Finding the biaxial strain in the (001) plane that gives Cs2Pt3Se2S2 (Fmm2) a chosen band gap

We want to find the biaxial strain in the (001) plane at which Cs2Pt3Se2S2 (Fmm2) has a band gap of 1.315 eV, give or take 0.004 eV. To get there we run PBEsol calculations in GPAW 26.7.0. The list of possible settings is short: -2, -1, 0, +1 and +2 %. Nothing outside that list can be run.

We begin at +1 %, which gives 1.380 eV. That is too high, and from one run we can't tell which way to go. So we try 0 % as well, which gives 1.358 eV.

The linear estimate from the last two runs is about -2.0 %. We take -2 %, the nearest setting we have, which gives 1.318 eV. That is within the tolerance of the target, so the search ends here.